This search looks for the biaxial strain in the (010) plane that brings the density of AlGaInN3 (Cmc2_1) to 5.668 g/cm³ within 0.005 g/cm³. All runs use PBEsol in VASP 6.6.1. Runs are possible at 0, +0.5, +1 and +1.5 % only, so the answer has to be one of these settings.

A first run is made at 0 % and gives 5.707 g/cm³.

The value so far is too high. Since stretching a crystal usually lowers its density, the next setting is +0.5 %, which gives 5.670 g/cm³.

That run, at +0.5 %, reaches 5.670 g/cm³ and so meets the target. In total, two runs were needed.